The aim is a volume per atom of 12.26 Å³ for Ta2O5 (Pmm2), with a tolerance of 0.03 Å³. The required biaxial strain in the (001) plane is located by a series of PET-MAD-S 1.6 calculations in UPET. The settings considered here are restricted to -2, -1, 0, +1 and +2 %.

At 0 %, a value of 12.40 Å³ is obtained.

It is known that stretching a crystal usually gives it more volume. With the current value too high, the calculation was therefore repeated at −2 %, which yielded 12.08 Å³.

A linear estimate from the last two runs places the target near −0.9 %. The closest setting available is −1 %, and it yields 12.24 Å³.

The result is therefore sufficiently close to the target of 12.26 Å³, and no further runs were needed.

A complete list of the runs, arranged chronologically, is given in the following table.

```
strain (%)  volume per atom (Å³)
0                          12.40
−2                         12.08
−1                         12.24
```